Search for a target basal-plane product of resistivity and mean free path among crystals of space group P4/mmm that contain nitrogen

Among 10 crystals of space group P4/mmm that contain nitrogen, a crystal with a basal-plane product of resistivity and mean free path of 7.806 ×10⁻¹⁶ Ω m², within 0.200 ×10⁻¹⁶ Ω m², is sought. Candidates are calculated one after another with PBEsol, using VASP.

Earlier calculations provide the volume per atom for every candidate. These values are given in the following table.

| candidate | volume per atom (Å³) |
|---|---|
| Zr2CN | 12.3 |
| TiNbCN | 10.2 |
| ZrHfCN | 12.0 |
| Hf2CN | 11.8 |
| TiTaCN | 10.2 |
| TiWCN | 9.8 |
| ZrTaCN | 11.4 |
| Nb2CN | 10.7 |
| HfTaCN | 11.2 |
| ZrHfN2 | 11.6 |

The choice of the next candidate is guided by earlier results for crystals of space group P4/mmm that contain nitrogen, in which a larger volume per atom is mostly accompanied by a larger basal-plane product of resistivity and mean free path.

1. The first candidate is TiWCN, with a calculated basal-plane product of resistivity and mean free path of 5.912 ×10⁻¹⁶ Ω m².
2. Because the result lies below the target, the choice falls on a crystal with a larger volume per atom, namely Nb2CN (10.7 Å³). The calculated value is 5.833 ×10⁻¹⁶ Ω m².
3. With Nb2CN, the search moved away from the target rather than toward it, in contradiction to the rule of thumb. Evidently more than the volume per atom is involved. The search is carried on from here. Because the result lies below the target, the choice falls on a crystal with a larger volume per atom, namely ZrTaCN (11.4 Å³). The calculated value is 7.873 ×10⁻¹⁶ Ω m².

This lies within the tolerance, and the crystal is accordingly the one being looked for.